Our goal is a density of 5.54 g/cm³ for CdS (zinc blende), within 0.05 g/cm³, and the setting we can change is the share of S replaced by Se. We find it by running Stillinger-Weber calculations in LAMMPS 22 Jul 2025. Only the following settings are open to us for calculations: 0, 25, 50, 75 and 100 %. Any answer must come from one of these.

As a starting point we choose 25 %, and the calculation gives 5.08 g/cm³.

We are too low so far. A single run does not show which way to go, so a second run at 75 % is needed. It gives 5.54 g/cm³. Because this is within the tolerance, the search is finished after two runs.